## Finding a target minimum direct gap among crystals that contain mercury

Among 9 crystals that contain mercury, I searched for a minimum direct gap of 1.69 eV within 0.07 eV, running HSE06+D3(BJ) in VASP for one candidate at a time. The structures had been relaxed with PBE beforehand. For guidance, the known mean atomic mass of every candidate is listed below.

| candidate | mean atomic mass (u) |
|---|---|
| CdHgC2O6 (R-3) | 43 |
| Cd4Hg2Se5S (P3m1) | 106 |
| Mg3ZnHg2S6 (P3m1) | 61 |
| Be2CdHgSe4 (P3m1) | 81 |
| Mg3ZnHg2Se6 (P3m1) | 84 |
| Mg3ZnHg2Te6 (P3m1) | 109 |
| ZnHg3Se4 (P-43m) | 123 |
| ZnCdHgSe3 (P3m1) | 103 |
| CdHgTeSe (R3m) | 130 |

Among crystals that contain mercury, a higher mean atomic mass has mostly gone with a smaller minimum direct gap in earlier results, so the search uses that. I started with CdHgTeSe. Result: 0.29 eV. Too low, so next a crystal with a lower mean atomic mass: Mg3ZnHg2Se6 (84 u), which gives 1.32 eV. A straight line through the last two results puts the target at a mean atomic mass of about 67 u. The closest remaining candidate is Mg3ZnHg2S6 (61 u), which gives 1.97 eV. A linear estimate through the last two runs gives about 71 u in mean atomic mass. The closest candidate not yet run is Be2CdHgSe4, at 81 u. It gives 1.50 eV. Result after four runs: no hit. Based on the values so far and the search rule, the crystal being sought should have a mean atomic mass between 61 u and 81 u, but none of the untried candidates falls in that range. Closest was Be2CdHgSe4 at 1.50 eV.